This study searches among 8 crystals of space group P4_2/mnm that contain oxygen for one with a lattice parameter a of 4.907 Å, to within 0.020 Å, calculating candidates one by one with PBEsol in Quantum ESPRESSO.

The mean atomic mass of each candidate is known beforehand and appears in the table below.

| candidate | mean atomic mass (u) |
|---|---|
| MgP2O6 | 20 |
| MgAs2O6 | 30 |
| MgBi2O6 | 60 |
| ZrO2 | 41 |
| Ta2PdO6 | 63 |
| Nb2MoO6 | 42 |
| MgSb2O6 | 40 |
| Ta2MnO6 | 57 |

Among crystals of space group P4_2/mnm that contain oxygen, a higher mean atomic mass has mostly gone together with a larger lattice parameter a in earlier results, and the search uses this as a guide.

We begin with ZrO2, for which the calculation gives 4.852 Å.

Since the last result is too low, Nb2MoO6 is chosen next for its higher mean atomic mass of 42 u. The calculation gives 4.899 Å.

Its result matches the target of 4.907 Å within the tolerance, so the search stops after two runs with this crystal.